# Screening sheets that contain antimony for a specified ionisation energy

Candidates: 9 sheets that contain antimony. Target: an ionisation energy of 5.67 eV, within 0.05 eV. Method rev-vdW-DF2, code CP2K, one candidate per run.

The mean nearest-neighbour distance of each candidate is known from previous calculations:

<table>
<tr><th>candidate</th><th>form</th><th>mean nearest-neighbour distance (Å)</th></tr>
<tr><td>InGeSbSe4</td><td>single layer</td><td>2.74</td></tr>
<tr><td>AlCuSb4Te8</td><td>2 layers</td><td>2.92</td></tr>
<tr><td>SnSb2Te4</td><td>single layer</td><td>3.10</td></tr>
<tr><td>BiSbTe3</td><td>2 layers</td><td>3.11</td></tr>
<tr><td>BiSbS3</td><td>single layer</td><td>2.69</td></tr>
<tr><td>GeSb2Te4</td><td>single layer</td><td>3.01</td></tr>
<tr><td>YGeSbSe4</td><td>single layer</td><td>2.72</td></tr>
<tr><td>SbSBr</td><td>single layer</td><td>2.81</td></tr>
<tr><td>GeBiSbSe4</td><td>single layer</td><td>2.79</td></tr>
</table>

The choice follows a trend seen in earlier results for sheets that contain antimony: where the mean nearest-neighbour distance is larger, the ionisation energy is mostly lower.

The search starts with AlCuSb4Te8, which gives 3.60 eV.

The result falls short of the target. Next is a crystal with a smaller mean nearest-neighbour distance, BiSbS3 (2.69 Å), which gives 6.25 eV.

The straight line through the last two results reaches the target at a mean nearest-neighbour distance of about 2.74 Å, and InGeSbSe4 (2.74 Å) is closest among those left. It gives 5.66 eV.

This crystal meets the criterion, so no further candidates are checked.